Runs with r2SCAN in VASP 6.6.1 were used to locate the biaxial strain in the (001) plane at which the density of MgZnS2 (Cm) equals 2.985 g/cm³ to within 0.007 g/cm³. Calculations can only be done at -1.2, 0, +1.2 and +2.4 %.

At 0 %, the first calculation gives 3.033 g/cm³.

So far the value is too high. The next setting follows from the fact that stretching a crystal usually lowers its density, which points to +2.4 %. Its result is 2.947 g/cm³.

A linear estimate from the last two points puts the target near +1.3 %. The closest setting that can be run is +1.2 %, and it gives 2.989 g/cm³.

That meets the target of 2.985 g/cm³: at +1.2 % the value is 2.989 g/cm³, after three runs in total.